This search looks for a crystal with an ionisation energy of 8.064 eV, within 0.100 eV, among 13 films that contain silicon. Each candidate is calculated separately with LDA as implemented in GPAW 26.7.0. The crystal structures had been relaxed beforehand with PBE.

The band gap of each candidate is known from earlier calculations and is listed below.

| candidate | crystal structure | film | band gap (eV) |
|---|---|---|---|
| SiO2(0001) | P3_221 | 9.2 Å | 3.5 |
| Si5S8O2(110) | – | 10 Å, O at the surface | 3.0 |
| Si3Sn(11-20) | P3m1 | 12.2 Å, H-capped | 0.7 |
| CuSi2P3(11-20) | P3m1 | 3.8 Å | 0.8 |
| Si2Sn(110) | Imma | 9.7 Å, H-capped | 1.1 |
| SiSe2(110) | I-42d | 6.3 Å | 1.8 |
| Si2SnC3(100) | Imm2 | 9.7 Å | 0.3 |
| SiGe4Sn(11-20) | P3m1 | 8.3 Å, H-capped | 0.8 |
| Si5Se2S8(110) | – | 10 Å, Se at the surface | 2.0 |
| SiC(110) | zinc blende | 13.9 Å, H-capped | 1.6 |
| Si2SnO6(001) | C2/c | 10.2 Å | 1.2 |
| Si5PbC6(10-10) | P31m | 9.6 Å | 1.5 |
| Si3N4(0001) | P6_3/m | 5.9 Å | 2.2 |

Earlier results for films that contain silicon show that those with a larger band gap mostly have a higher ionisation energy. This guides the choice of candidates.

The first candidate is Si5PbC6(10-10), with a calculated ionisation energy of 6.097 eV.

This is below the target, so a crystal with a larger band gap is taken next: Si5S8O2(110), with a band gap of 3.0 eV. It gives 7.392 eV.

The result is too low. The next candidate therefore has a larger band gap: SiO2(0001), at 3.5 eV, which gives 8.646 eV.

The search ends without a match. Given the results so far and the rule that guided the search, the wanted crystal should have a band gap between 3.0 eV and 3.5 eV, yet none of the untried candidates falls in that interval. The closest result was that of SiO2(0001), at 8.646 eV.